### Screening of yttrium-doped crystals for a specified change in volume per atom

Which of 13 yttrium-doped crystals comes to a change in volume per atom of 2.951 %, within 0.200 %, was determined through successive PBEsol calculations in VASP, one candidate per run.

Values of the distance to the site's neighbours from earlier calculations are available for all candidates and are given in the table.

```
candidate  crystal structure                     defect  mean distance to neighbours (Å)
Sc2Si2O7                C2/m  Y-doped, cell of 33 atoms                            2.275
LaMg2TaO6                R-3  Y-doped, cell of 40 atoms                            2.288
ZrHf2SnO8               Pmmm  Y-doped, cell of 24 atoms                            2.212
MgZn3O4                 P3m1  Y-doped, cell of 32 atoms                            2.116
ZnO              zinc blende  Y-doped, cell of 32 atoms                            2.133
Zr3HfO8                 Amm2  Y-doped, cell of 24 atoms                            2.274
LaCeO2                  R-3m  Y-doped, cell of 28 atoms                            2.389
La2TaNbO8                 C2  Y-doped, cell of 24 atoms                            2.387
HfNbO4                 P-4m2  Y-doped, cell of 24 atoms                            2.238
LaCeRu4                F-43m  Y-doped, cell of 24 atoms                            3.145
Mg3Zn5O8                  Pm  Y-doped, cell of 32 atoms                            2.133
HfO2                P4_2/nmc  Y-doped, cell of 24 atoms                            2.276
Sc3Al2N5                C2/m  Y-doped, cell of 30 atoms                            2.286
```

Among yttrium-doped crystals, a larger distance to the site's neighbours has in earlier results mostly gone with a smaller change in volume per atom, which served as a guide in choosing the next candidate.

The initial candidate, Y-doped Sc2Si2O7, has a calculated change in volume per atom of 1.504 %. The result lies below the target, and the search moves to a smaller distance to the site's neighbours. For Y-doped MgZn3O4 (2.116 Å) the calculation yields 3.587 %. Since the value exceeds the target, the next candidate is Y-doped HfNbO4, whose distance to the site's neighbours is larger at 2.238 Å. Its result is 2.308 %. A linear estimate from the two latest results places the target near a distance to the site's neighbours of 2.177 Å. The nearest remaining crystal is Y-doped ZrHf2SnO8 (2.212 Å), which yields 2.858 %. This crystal is therefore the one that was sought, and the search ended there.